**A target band gap among crystals that contain nitrogen**

The aim is a crystal with a band gap of 4.10 eV, within 0.10 eV, chosen from 13 crystals that contain nitrogen. Candidates are calculated one by one with PBE+D3 in CP2K. Earlier calculations give me the volume per atom for each candidate, as follows.

\begin{tabular}{lrr}
\hline
candidate & structure & volume per atom (Å³) \\
\hline
AlN & zinc blende & 10.468 \\
Ga4In2As3N3 & Cm & 18.394 \\
AlIn2AsN2 & P3m1 & 17.457 \\
AlGaIn2N4 & I-4 & 13.316 \\
Al3As2N & Imm2 & 17.980 \\
In2SbN & R3m & 24.551 \\
Si3Ge3N8 & P-6 & 11.537 \\
Al5GaAsPN4 & P3 & 13.855 \\
Si3N4 & I-43d & 9.686 \\
Ga3InN4 & Amm2 & 12.750 \\
Al3GaAs2N2 & R3m & 16.121 \\
In2PN & P3m1 & 20.799 \\
CuSeCN & R3m & 19.601 \\
\hline
\end{tabular}

I rely on a pattern seen earlier for crystals that contain nitrogen: those with a larger volume per atom mostly show a smaller band gap.

I start with Al3As2N, whose band gap comes out at 0.00 eV. That is too low, so I turn to a crystal with a smaller volume per atom: Si3N4, at 9.686 Å³. It gives 4.11 eV. That is within the tolerance, so this is the crystal I was looking for.